A crystal with the wanted longitudinal speed of sound among crystals that contain silver

Goal: find which of 12 crystals that contain silver has a longitudinal speed of sound of 4.4 km/s, within 0.1 km/s. Candidates are calculated one at a time with PBEsol in the unnamed code.

The mean atomic mass of each candidate is already known:

\begin{tabular}{lr}
\hline
candidate & mean atomic mass (u) \\
\hline
ZnAg2SnSe3S (Cm) & 84 \\
AgBiPCl (Pmn2\_1) & 96 \\
AgInTe2 (I-42d) & 119 \\
Ag5Pt3 (R-3m) & 141 \\
AlCd2AgSe4 (I-42m) & 84 \\
AlAg2BS4 (I-4) & 48 \\
Ca3Ag3SbAs2 (P-62m) & 79 \\
YAgS2 (P-42\_1m) & 65 \\
Zn2AlAgTe4 (I-42m) & 97 \\
TaAlCuAg (P4mm) & 95 \\
CuAg5Sn6 (R-3) & 110 \\
GaInAg2Se4 (I-4) & 90 \\
\hline
\end{tabular}

In earlier results for crystals that contain silver, the longitudinal speed of sound is mostly lower where the mean atomic mass is higher. This is used to pick candidates.

Run 1, GaInAg2Se4: 3.7 km/s. Since the value is too low, we pick YAgS2, whose mean atomic mass is lower at 65 u. The result is 4.7 km/s. A straight line through the last two results puts the target at a mean atomic mass of about 72 u. Of the remaining candidates, Ca3Ag3SbAs2 comes nearest (79 u) and gives 4.4 km/s. The target of 4.4 km/s is met, and the search ends with this crystal.